For Al3As2P (Imm2), the transverse strain depends on the strain along [010] under uniaxial stress. Runs with LDA in CP2K find the strain along [010] under uniaxial stress that gives 0.4 %, within 0.1 %. Only the settings -2, -1, +1 and +2 % can be computed.

The first run, at +1 %, gives −0.3 %.

The value so far is too low. Since a crystal that is stretched in one direction usually shrinks across it, the next setting is −2 %. It gives 0.5 %.

The target 0.4 % is met within the tolerance. The search ends here.